The search covers 13 crystals of space group Pm-3m, with the goal of a volume per atom of 32.58 Å³ to within 0.70 Å³. Candidates are calculated one by one with PET-OMAD-S as implemented in UPET 0.3.1. The mean atomic mass of each candidate is already known and is listed in the table below.

```
candidate  mean atomic mass (u)
K4ClF3                     31.1
SrSn3Te4                  119.3
Ba3CaS4                    72.5
Sc3GaC                     43.3
Na4Br3Cl                   45.9
MgPb3S4                    96.8
ZnCd3O4                    58.3
Al4P3N                     26.9
Cs3RbI4                   124.0
Na4H3Cl                    16.3
Sc3InC                     52.3
Sc3AlC                     34.8
Li8TeS3                    23.3
```

In earlier results for crystals of space group Pm-3m, those with a higher mean atomic mass mostly had a larger volume per atom. The search relies on this trend when choosing candidates. Starting with Cs3RbI4, the search obtains a volume per atom of 54.00 Å³. The value exceeds the target. The next choice is ZnCd3O4, which has a lower mean atomic mass of 58.3 u, and the calculation gives 12.28 Å³. Drawing a straight line through the two most recent results points to a mean atomic mass near 90.3 u. Among the crystals left, MgPb3S4, at 96.8 u, is nearest, and its result is 24.09 Å³. This is too low, so the next candidate should have a higher mean atomic mass: SrSn3Te4, with 119.3 u. It gives 32.50 Å³. That result is within the tolerance, so this is the crystal that was sought.